To find the crystal among 8 crystals of space group P-3m1 that contain oxygen whose elastic constant C44 is 51 GPa, within 1 GPa, the candidates were calculated one by one with VASP 6.6.1 at the PBEsol level.

For each of the candidates, the formation energy had already been calculated previously, and the values are listed below.

| candidate | formation energy (eV/atom) |
|---|---|
| ScGaCu2O4 | −1.8961 |
| Sr3HfTi2O9 | −3.3424 |
| GaInAg2O4 | −1.1734 |
| ScAlCu2O4 | −2.2298 |
| ScInCu2O4 | −1.8096 |
| BaZrP2O8 | −2.9345 |
| Mg4ZnSnO6 | −2.2045 |
| GaCu2BiO4 | −0.9788 |

Earlier results for crystals of space group P-3m1 that contain oxygen show that those with a higher formation energy mostly have a lower elastic constant C44, and this trend was used to guide the choice of candidates.

The search begins with Sr3HfTi2O9, for which the calculation gives 119 GPa. The value is above the target, so the search moves to a candidate with a higher formation energy. This is ScInCu2O4, whose formation energy is −1.8096 eV/atom, and it gives 19 GPa. A linear estimate from the last two results places the target near a formation energy of −2.3001 eV/atom. Among the candidates left, ScAlCu2O4 is closest at −2.2298 eV/atom, and its result is 26 GPa. The value is below the target, so the search moves to a candidate with a lower formation energy. This is BaZrP2O8, whose formation energy is −2.9345 eV/atom, and it gives 43 GPa. This brings the search to an end without a result. The computed values and the rule behind the search point to a formation energy from −3.3424 eV/atom to −2.9345 eV/atom for the crystal we want, and the list of untried candidates contains nothing in that window. The closest we came was BaZrP2O8, at 43 GPa.